**Looking through crystals of space group R3m that contain nitrogen for a suitable formation energy**

Using MACE with MACE-MPA-0, the formation energy is calculated for one candidate at a time, to find which of 10 crystals of space group R3m that contain nitrogen has a value of −0.61 eV/atom, within 0.04 eV/atom. The volume per atom of each candidate is already known from earlier calculations and is listed in the table below.

```
candidate     volume per atom (Å³)
Al4Ga4As3PN4                 16.53
In4AsP2N                     24.44
Al4Sb2AsN                    22.76
Ga4AsP2N                     19.19
Al4AsP2N                     18.67
ZrNbCN                       11.81
HfTi4CN4                     10.15
B4Sb2PN                      13.49
AlB4PN4                       7.94
Sc2GaIn2N5                   11.76
```

Earlier results for crystals of space group R3m that contain nitrogen show that those with a larger volume per atom mostly also have a higher formation energy. This was used to guide the choice of candidates.

For the first candidate, AlB4PN4, the calculated formation energy is −0.69 eV/atom. The result lies below the target, so HfTi4CN4 is tried next, as its volume per atom is larger (10.15 Å³). It gives −1.62 eV/atom. With HfTi4CN4, the value moved away from the target instead of closer, which shows that the volume per atom does not decide everything. The search therefore continues. Since the result is below the target, a crystal with a larger volume per atom is chosen next. This is Ga4AsP2N, whose volume per atom is 19.19 Å³, and it gives −0.25 eV/atom. The last two results give a straight line. The target lies at a volume per atom of about 16.81 Å³. Of the candidates left, Al4Ga4As3PN4 is closest (16.53 Å³). It gives −0.36 eV/atom. A linear estimate points to a volume per atom of about 10.48 Å³. Among the remaining crystals, Sc2GaIn2N5 is closest (11.76 Å³). For it, −0.64 eV/atom is found. This result is close enough to the target of −0.61 eV/atom, so the search ends with this crystal after five runs.